This section shows how to search a set of 9 crystals of space group Imm2 for a volume per atom of 10.7 Å³, within 0.4 Å³. The volume per atom of each candidate is calculated in turn with PBE+D3(BJ) in VASP.

To guide the search we use the mean atomic mass, which is known for each candidate and shown in the following table.

```
candidate  mean atomic mass (u)
W2TeSe3                     122
AlB7P8                       22
Au4Br3Cl                    133
TiReMo2S8                    57
Cd3Cu5O8                     49
GaB7PN7                      17
WMo3Se8                      92
GeSb2O5                      50
VSBrCl                       50
```

Earlier results for crystals of space group Imm2 show that those with a higher mean atomic mass mostly have a larger volume per atom. We use this trend to guide our choice.

For the first run we choose GeSb2O5, and obtain 15.9 Å³. The result exceeds the target. Following the rule of thumb, we move to a lower mean atomic mass and calculate GaB7PN7, whose mean atomic mass is 17 u. The result is 10.5 Å³. Since the value lies within the tolerance, this is the crystal we set out to find. In total the search required two runs.